### Tuning the volume per atom of MgZn2Cd2S5 (R3m) through the pressure

The volume per atom of MgZn2Cd2S5 (R3m) should come to 21.154 Å³, within 0.080 Å³. The question is which pressure achieves this, and WC calculations in SIESTA 5.4.2 settle it. The calculations could be run only at 0, 2, 4 and 6 GPa.

We start at 0 GPa. The result is 22.379 Å³. The result is too high. Basic physics says that pressure lowers the volume per atom. This makes 4 GPa the sensible next setting. It returns 21.195 Å³. That counts as a match for 21.154 Å³. The search stops after two runs.